The aim is to find a crystal among 13 crystals that contain carbon whose minimum direct gap is 2.41 eV, accurate to 0.20 eV. Candidates are run one at a time with PBEsol in GPAW 26.7.0.

The table below lists the formation energy for each candidate, taken from earlier calculations.

```
candidate	structure	formation energy (eV/atom)
Si3GeC2	C2	0.118
BiCN2F	Cmcm	-0.496
Si2SnCO8	P-4m2	-1.752
ZrSiC2	Cm	-0.005
TiSi4C5	P3m1	-0.165
Si5GeC6	P3m1	-0.134
NaCNO	R3m	-0.953
Na2Zn2TeC	Pmm2	0.095
HfSi7C8	P3m1	-0.157
Rb2PdC2	P-3m1	0.075
Si6GeC5	R3	0.048
In4SeC2S	I-4	0.168
GeCO4	I-4	-1.358
```

In earlier work on crystals that contain carbon, the minimum direct gap has generally been smaller where the formation energy is higher, so we pick candidates with that in mind.

The search begins with HfSi7C8, giving 1.23 eV.

This is below the target, so we move to a crystal with a lower formation energy, namely BiCN2F (-0.496 eV/atom), which gives 1.45 eV.

The value falls short of the target, which points to a lower formation energy. The next candidate is NaCNO, with -0.953 eV/atom, giving 4.60 eV.

Outcome: no match. The formation energy being sought should lie between -0.953 eV/atom and -0.496 eV/atom, judging by the results and the rule behind the search, yet no untried candidate has a formation energy in that interval. The best we managed was 1.45 eV, for BiCN2F.